## On the bulk modulus of crystals that contain fluorine and the search for a target value

The aim is to find, among 11 crystals that contain fluorine, a crystal whose bulk modulus equals 92.1 GPa to within 3.0 GPa. Candidates are evaluated successively by PBEsol calculations with VASP. The volume per atom of each candidate, known from earlier calculations, is listed below.

| candidate | structure | volume per atom (Å³) |
|---|---|---|
| Na2BrF | P4/mmm | 20.565 |
| CsKGeF6 | P3m1 | 17.340 |
| Li2MnF4 | Cmmm | 11.185 |
| RbMnF3 | cubic perovskite | 14.905 |
| Ca3CdF8 | Pm-3m | 13.279 |
| KSbF6 | Fm-3m | 23.152 |
| RbCaF3 | cubic perovskite | 17.521 |
| CaF2 | fluorite | 13.317 |
| KAuF6 | R-3m | 15.414 |
| Cs2IF | P4/mbm | 39.370 |
| FeNiF4 | Cmmm | 11.448 |

Earlier results for crystals that contain fluorine show that those with a larger volume per atom mostly have a lower bulk modulus. This tendency guides the choice of candidates.

The search starts with CaF2, which gives 87.5 GPa. This result is too low, so a crystal with a smaller volume per atom is chosen next: FeNiF4, with a volume per atom of 11.448 Å³. It gives 114.7 GPa. The linear estimate based on the preceding two results gives a volume per atom of roughly 13.001 Å³. We therefore calculate Ca3CdF8 (13.279 Å³), the closest remaining candidate, and obtain 92.6 GPa. This identifies the crystal sought, and no further candidates need to be examined.